The question considered here is the pressure at which TcN (Pm-3m) attains a lattice parameter a of 3.987 Å, with a tolerance of 0.001 Å. Calculations with PBEsol, carried out in Quantum ESPRESSO, are used to answer it. Calculations are available only at 0, 1.5, 3 and 6 GPa.

At 6 GPa, the starting point, the calculation gives 3.976 Å. The value obtained so far is too low. Since pressure usually shortens the lattice parameters, the next setting is 3 GPa, which gives 3.987 Å. The result meets the target of 3.987 Å within the tolerance, so the search stops after two runs.